### Biaxial strain in the (0001) plane needed for a chosen Fermi velocity in WN (WC type)

The aim here is to find the biaxial strain in the (0001) plane at which WN (WC type) has a Fermi velocity of 6.96 ×10⁵ m/s, give or take 0.01 ×10⁵ m/s. Each run uses PBE in GPAW 26.7.0. The available settings are limited to -1.2, 0, +1.2 and +2.4 %.

Run one is at 0 % and comes out at 7.00 ×10⁵ m/s.

That is above the target, and a single run does not show which way to move, so a second run is made at +1.2 %. It gives 6.96 ×10⁵ m/s.

Close enough to 6.96 ×10⁵ m/s, so no further runs are needed.